Density of GeO2 (rutile) as a function of biaxial strain in the (100) plane

The question is which biaxial strain in the (100) plane brings the density of GeO2 (rutile) to 5.90 g/cm³, within 0.01 g/cm³. It is answered by MACE-MPA-0 calculations carried out with MACE. Runs are available at -1, 0, +1 and +2 % and at no intermediate or further settings.

Starting at 0 %, the calculated value is 5.95 g/cm³.

It is known that stretching a crystal usually lowers its density. With the current value too high, this points to +2 % as the next setting. The run gave 5.84 g/cm³.

The straight line through the two most recent results crosses the target at about +0.9 %. At +1 %, the nearest setting available, the result is 5.89 g/cm³.

This meets the target within the tolerance. The search stops here, with three runs made in total.